Finding the biaxial strain in the (001) plane at which Ba3Ge4 (Cmmm) reaches a wanted volume per atom

At which biaxial strain in the (001) plane does the volume per atom of Ba3Ge4 (Cmmm) reach 31.154 Å³, within 0.030 Å³? We answer this with r2SCAN calculations in VASP. Runs can be performed at -1.5, -1, -0.5 and 0 %, but not at any intermediate setting.

A first run at 0 % gives 31.571 Å³.

The value we have is too high, and stretching a crystal usually gives it more volume. This places the next run at −1 %, which returns 31.160 Å³. This matches the target of 31.154 Å³ within the tolerance, so the search ends.